# The mean nearest-neighbour distance we want: a search through crystals that contain gold

You want to know which of 11 crystals that contain gold comes to a mean nearest-neighbour distance of 2.608 Å, give or take 0.020 Å. I work through them one at a time with PBE in VASP. The mean atomic mass is known for all candidates, as listed below.

```
candidate   structure  mean atomic mass (u)
GaAgAu2         P-6m2                142.88
Cd3Ni3Au2        Pmmm                113.41
YAu2P2         I4/mmm                108.96
Co2CuAuAs2      P-4m2                 88.04
La2Au2GePb       P3m1                158.60
Na2CdAu4S4       Ibam                 97.68
NiCuAuSn       Pmn2_1                109.48
Cs2Au2I5Br       Fmm2                137.42
InAuTeSe          R3m                129.59
AuSn2SbS5        P3m1                 79.61
InAuSb2           R3m                138.83
```

The choice follows a trend from earlier results for crystals that contain gold: a higher mean atomic mass mostly comes with a larger mean nearest-neighbour distance.

I start with Co2CuAuAs2, which gives 2.411 Å. Too low, so I move to a higher mean atomic mass. Cd3Ni3Au2 has 113.41 u and comes out at 2.752 Å. A linear estimate places the target at a mean atomic mass near 102.70 u. Among the remaining crystals, Na2CdAu4S4 with 97.68 u is closest. It gives 2.477 Å. Going by a straight line through the last two results, the target lies near a mean atomic mass of 105.17 u. The closest remaining candidate is YAu2P2, at 108.96 u, which gives 2.622 Å. That is within the tolerance, so this is the crystal the search was for.